Using PBE+U in VASP, the band gap is calculated candidate by candidate until one of the 11 crystals of space group R3 that contain oxygen comes within 0.080 eV of 2.858 eV. All structures were first relaxed with PBEsol, and these relaxed structures were used here.

Already available for all candidates is the mean atomic mass, given in this table.

| candidate | mean atomic mass (u) |
|---|---|
| AlFeBi2O6 | 59.68 |
| La2TiBiO6 | 63.07 |
| Ni3SeO6 | 35.10 |
| HfNiBi2O6 | 75.11 |
| GaFe3O6 | 33.33 |
| InFe3O6 | 37.83 |
| ScIn3O6 | 48.54 |
| NiSnBi2O6 | 69.14 |
| Ti2AlGaO6 | 28.84 |
| GaIn3O6 | 51.02 |
| AlFe3O6 | 29.05 |

Among crystals of space group R3 that contain oxygen, a higher mean atomic mass has mostly gone with a larger band gap in earlier results, and the search uses this as a guide.

1. Starting with AlFe3O6, the calculation gives 2.072 eV.
2. That is too low, so a crystal with a higher mean atomic mass comes next: ScIn3O6, with 48.54 u. It gives 2.265 eV.
3. With the result too low, AlFeBi2O6 follows, having a higher mean atomic mass of 59.68 u. It gives 2.150 eV.
4. Contrary to the rule of thumb, AlFeBi2O6 took the value further from the target. Clearly mean atomic mass does not decide everything, and the search continues. Since the value is below the target, a candidate with a higher mean atomic mass is chosen: HfNiBi2O6, at 75.11 u. Its result is 2.805 eV.

With this result, the search has found its crystal.